# Finding the shear strain between [11-20] and [0001] that gives Al3As2P (P3m1) the right band gap

The question is which shear strain between [11-20] and [0001] gives Al3As2P (P3m1) a band gap of 1.44 eV, within a tolerance of 0.01 eV. Each step is a calculation with PBE+D3, carried out in SIESTA 5.4.2. The structures themselves were not optimized in this step but had already been relaxed with PBE. Because runs can only be performed at 0, +1.5, +3 and +4.5 %, the question comes down to choosing among these settings.

At +1.5 %, the opening run comes out at 1.39 eV. That is too low, but a single run does not reveal which way to go, so a second run follows at +4.5 %. It gives 1.24 eV. Fitting a straight line to the last two points puts the target near +0.5 %. At 0 %, the nearest setting available, the result is 1.44 eV. That falls inside the tolerance, which brings the search to a close.